Calculations with PBEsol (Quantum ESPRESSO) are used to find the pressure that brings the mean nearest-neighbour distance of SrTiN2 (P4/nmm) to 2.0033 Å, within 0.0040 Å. Calculations are available only at the following settings: 0, 5, 10, 15 and 20 GPa.

At 0 GPa, the initial calculation yields 2.0657 Å.

It is known that pressure usually brings the atoms closer together. As the value so far is too high, the search moves to 10 GPa, which gives 2.0192 Å.

From a straight line through the last two runs, the target lies at about 13.4 GPa. The run at 15 GPa, the closest available setting, gives 2.0011 Å.

This agrees with the target within the tolerance. The search ends after three runs.